Sought: a crystal among 13 crystals of three elements whose formation energy is -3.019 eV/atom, within 0.090 eV/atom. The formation energy is obtained with PBEsol in the unnamed plane-wave code, for one candidate at a time. Listed below, for each candidate, is the mean nearest-neighbour distance as obtained in earlier calculations.

| candidate | mean nearest-neighbour distance (Å) |
|---|---|
| In3Cu5O4 (C2/m) | 1.977 |
| Al5Ni2Cu3 (Cm) | 2.425 |
| Fe4O3F5 (Cmcm) | 1.939 |
| MgTiO3 (R3c) | 1.888 |
| V3WO8 (C2/m) | 1.932 |
| RuMo3Si4 (P-6m2) | 2.469 |
| Ga6AsP5 (P3m1) | 2.359 |
| HfGeO4 (C2/m) | 1.841 |
| CdSiBi2 (I-42d) | 2.736 |
| CsYO2 (P6_3/mmc) | 2.392 |
| NiPdO2 (R-3m) | 1.933 |
| ScInO3 (Pmn2_1) | 2.148 |
| AlInS3 (R3c) | 2.420 |

In the earlier results for crystals of three elements, the formation energy was mostly higher for crystals whose mean nearest-neighbour distance is larger. This trend guided the order in which candidates were examined. For the first candidate, CdSiBi2, a value of 0.251 eV/atom is found. Since the value is too high, a candidate with a smaller mean nearest-neighbour distance is chosen. MgTiO3 (1.888 Å) gives -3.017 eV/atom. The target -3.019 eV/atom is thereby met, so this crystal was taken as the one looked for.